Calculations with PBE in GPAW 26.7.0, one candidate at a time, look for an electron affinity of 4.958 eV within 0.060 eV among 10 single layers. Prior structure relaxation: PBEsol.

Earlier calculations give the band gap of each candidate:

```
candidate	band gap (eV)
Pb2BrN	1.0
MgO	3.2
Hf2SeS3	0.7
GaInS2	2.1
BePTe3	0.4
HfSn3Se3S5	0.4
CdBiSe2Cl	0.8
As2Se2S	1.5
BiSb3Te2Se2S2	0.6
MnCdBr3Cl	1.7
```

Earlier results for single layers show that a larger band gap mostly goes with a smaller electron affinity. This guides the choice of candidates.

1. Starting with Pb2BrN: electron affinity 4.701 eV.
2. Below the target, so a smaller band gap is tried next. Hf2SeS3, at 0.7 eV, gives 5.148 eV.
3. Linear estimate for band gap: about 0.8 eV. Next CdBiSe2Cl, the nearest remaining at 0.8 eV: 4.855 eV.

Search ended without a match after three runs. The results so far and the search rule place the wanted band gap between 0.7 eV and 0.8 eV, but no untried candidate falls in that range. Closest result: CdBiSe2Cl, with 4.855 eV.